The search covers 9 crystals of space group P3m1. Effective hole mass is calculated successively with PBE+D3(BJ) in VASP until a value within 0.030 mₑ of 0.309 mₑ is found.

Earlier calculations give the following minimum direct gap for each candidate.

| candidate | minimum direct gap (eV) |
|---|---|
| YAlO3 | 3.1 |
| Zn2PI | 0.8 |
| W3MoTe2Se6 | 1.1 |
| SiGeN2 | 1.4 |
| Al4Se3S | 2.2 |
| Zr5SeS9 | 1.0 |
| Ga2In6Se5S3 | 0.5 |
| ZnCdTeSe | 0.7 |
| Mo2TeS3 | 1.0 |

Earlier results for crystals of space group P3m1 show that those with a larger minimum direct gap mostly have a larger effective hole mass. This guides the choice of candidates. For SiGeN2, the first candidate, the calculation gives 0.520 mₑ. The value is too high. Zr5SeS9, whose minimum direct gap is smaller at 1.0 eV, is calculated next and gives 0.308 mₑ. This crystal is the one that was looked for.